The aim here is to find the biaxial strain in the (0001) plane at which WSeS (P-6m2) has a minimum direct gap of 1.523 eV, within 0.040 eV, using GFN1-xTB calculations in tblite 0.8.0. The permitted settings are fixed at -2.4, -1.2, 0, +1.2 and +2.4 %, and no other values can be requested.

Starting at 0 % gives a value of 1.790 eV. The value is above the target. With only one point, the direction is not yet known, so the next run is at −2.4 %, giving 2.007 eV. The last two runs, joined by a straight line, point to about +3.0 %. Running at the nearest available setting, +2.4 %, gives 1.416 eV. A linear estimate from the last two results puts the target at roughly +1.5 %, so the next run is at +1.2 %. It gives 1.596 eV. The search ends without a match. Settings +1.2 % and +2.4 % are adjacent and bracket 1.523 eV, yet both results fall outside the tolerance. Of the two, +1.2 % comes closest with 1.596 eV, and linear interpolation places the target at roughly +1.7 %.